To find a heat capacity at 300 K of 25.26 J/(K·mol of atoms), within 0.06 J/(K·mol of atoms), among 9 crystals that contain lanthanum, we calculate the heat capacity at 300 K of single candidates in turn, with PBEsol in Quantum ESPRESSO. The table below lists the mean atomic mass of each candidate, which is already known.

| candidate | mean atomic mass (u) |
|---|---|
| LaScP2 (P4/mmm) | 61.5 |
| La3PbTe4 (Pm-3m) | 141.8 |
| La2PS (P4/mmm) | 85.2 |
| La2TeS (P4/mmm) | 109.4 |
| LaTe (rock salt) | 133.3 |
| LaZn (CsCl type) | 102.1 |
| LaSe (rock salt) | 108.9 |
| LaYO3 (P-6m2) | 55.2 |
| LaS (rock salt) | 85.5 |

We let earlier results for crystals that contain lanthanum guide the choice. In those, a higher mean atomic mass mostly came with a higher heat capacity at 300 K.

1. Starting with LaSe, we obtain 24.89 J/(K·mol of atoms).
2. The value lies below the target. Moving to a higher mean atomic mass, we calculate La2TeS, whose mean atomic mass is 109.4 u, and get 25.04 J/(K·mol of atoms).
3. This is too low, so we turn to a crystal with a higher mean atomic mass: LaTe, whose mean atomic mass is 133.3 u. It gives 25.30 J/(K·mol of atoms).

This crystal meets the requirement, which completes the search.